Which of 11 crystals that contain calcium has a minimum direct gap of 2.553 eV, within 0.200 eV? Candidates were calculated one after another with LDA in GPAW 26.7.0. Structural relaxation had been carried out beforehand with r2SCAN. Known values of the mean atomic mass for all candidates are given in the following table.

```
candidate   structure  mean atomic mass (u)
Ca3WO6            R-3                 40.01
Ca2TeS           R-3m                 59.95
CaCl2            Pnnm                 36.99
BaCaTi2O6        Pmm2                 36.91
CaCO3            R-3c                 20.02
CaHgSO         P6_3mc                 72.18
Ca2PI            R-3m                 59.51
CaIn2O4        spinel                 47.67
Ca2Mg4Bi3P       P3m1                 83.53
CaCo2O4          Pnma                 31.71
CaGeH2O4        I-42d                 22.34
```

Guided by earlier results for crystals that contain calcium, candidates were chosen on the basis that a higher mean atomic mass mostly goes with a smaller minimum direct gap among them.

With CaHgSO as the first candidate, the minimum direct gap is 0.674 eV.

The result falls short of the target. Moving to a lower mean atomic mass, we calculated CaIn2O4 (47.67 u) and obtained 2.001 eV.

Assuming a linear relation between the last two points, the target corresponds to a mean atomic mass of roughly 37.47 u. Among the candidates left, CaCl2 is closest at 36.99 u, and it yields 5.178 eV.

Following the linear estimate of about 45.81 u for the mean atomic mass, the next candidate was Ca3WO6 (40.01 u), which yields 3.296 eV.

With the results in hand and the search rule applied, the wanted crystal is expected to have a mean atomic mass between 40.01 u and 47.67 u. Among the candidates not yet tried, none lies in that range, and the search therefore ends here. The closest value was found for CaIn2O4, namely 2.001 eV.